In this section I try to find which of 9 crystals of space group Imm2 has a band gap of 2.306 eV to within 0.090 eV, calculating the band gap of one candidate after another with PBE in VASP 6.6.1. The following table summarises the formation energy of each candidate as known from earlier calculations.

| candidate | formation energy (eV/atom) |
|---|---|
| Co3Tc | 0.083 |
| Hf2Nb3C2N3 | −1.100 |
| YHfFe2Co2 | −0.212 |
| Al5Sb2As3 | −0.336 |
| Hf2SiGeO8 | −2.708 |
| AlGa4N5 | −0.646 |
| NaLaZr2O6 | −3.205 |
| Mg2ZnCdO4 | −1.863 |
| In3Sb2As | −0.152 |

The choice of candidates was guided by earlier results for crystals of space group Imm2, which show that those with a higher formation energy mostly have a smaller band gap. Starting with AlGa4N5, the band gap comes out as 1.935 eV. Since the result is too low, I chose a crystal with a lower formation energy next, namely Hf2Nb3C2N3 (−1.100 eV/atom), and it gives 0.000 eV. This does not fit the rule of thumb, since the result for Hf2Nb3C2N3 is further from the target, which means that more than the formation energy is involved, and the search continues. Since the result is too low, I chose a crystal with a lower formation energy next, namely NaLaZr2O6 (−3.205 eV/atom), and it gives 3.769 eV. Drawing a straight line through the last two results, the target would be reached at a formation energy of about −2.388 eV/atom, so the nearest remaining candidate, Hf2SiGeO8 (−2.708 eV/atom), was calculated next and gives 2.264 eV. With a result of 2.264 eV, Hf2SiGeO8 meets the target of 2.306 eV, and the search was completed in four runs.